In this part we want to find the biaxial strain in the (001) plane at which the in-plane stress of TaC (rock salt) reaches 6.9 GPa, within 1.0 GPa. To answer this we ran calculations with MACE-MPA-0 in MACE 0.3.16. Our choice was restricted to the settings we could actually run, which were -1.6, -0.8, +0.8 and +1.6 %.

The run at +1.6 % comes out at 12.1 GPa. Since more stretching needs more tensile stress and our value was too high, it made sense to try +0.8 % next. That run gave 6.3 GPa. This meets the target of 6.9 GPa within the tolerance, which ends the search.